The volume per atom of SiO2 (P6_222) as a function of strain along [0001] under uniaxial stress

Using rigid-ion Morse in LAMMPS 22 Jul 2025, I searched for the strain along [0001] under uniaxial stress that brings the volume per atom of SiO2 (P6_222) to 13.831 Å³, within 0.006 Å³. The available settings are -1, 0, +1 and +2 %. No runs are possible between or beyond these values.

My first run was at 0 %. It gave 13.846 Å³.

The value so far is too high. Since stretching a crystal usually gives it more volume, I moved to −1 %, which gave 13.818 Å³. No setting met the tolerance. The target of 13.831 Å³ lies between the results for −1 % and 0 %, which are neighbouring settings, but neither result is close enough. The closer of the two is −1 %, at 13.818 Å³. A straight line between the two results reaches the target at about −0.5 %.